Here the task was to find, among 12 films with (11-20) faces, a crystal with an ionisation energy of 4.911 eV (tolerance 0.030 eV). We worked through them one by one with LDA calculations in CP2K. Before any of this, the crystal structures had been relaxed with PBEsol. The table below gave the band gap for every candidate, taken from earlier calculations.

```
candidate,crystal structure,film,band gap (eV)
AlGa3As3P(11-20),R3m,9.9 Å,0.738
CdPbTe2(11-20),R-3m,8.8 Å,0.423
In5SbAs4(11-20),R3m,8.7 Å,0.749
GaInP2(11-20),R3m,8.0 Å,1.229
ScAlN2(11-20),R-3m,6.1 Å,1.160
NaSbTe2(11-20),R-3m,8.7 Å,0.794
AlAgO2(11-20),R-3m,7.2 Å,1.412
Al2PN(11-20),P3m1,6.9 Å,1.479
AlGa2As3(11-20),P3m1,10.1 Å,0.717
Sc2SeSO(11-20),P6_3mc,5.3 Å,1.421
ZnCd3Se4(11-20),P3m1,8.4 Å,1.604
GaIn2As2P(11-20),P3m1,8.3 Å,1.027
```

Among films with (11-20) faces, earlier results showed a larger band gap mostly going with a higher ionisation energy, and that guided which candidate we picked.

We started with AlGa3As3P(11-20), which gave 5.176 eV. Since the result was above the target, we moved to a smaller band gap and took CdPbTe2(11-20) (0.423 eV), which gave 4.914 eV. This was the crystal we wanted, so we stopped there.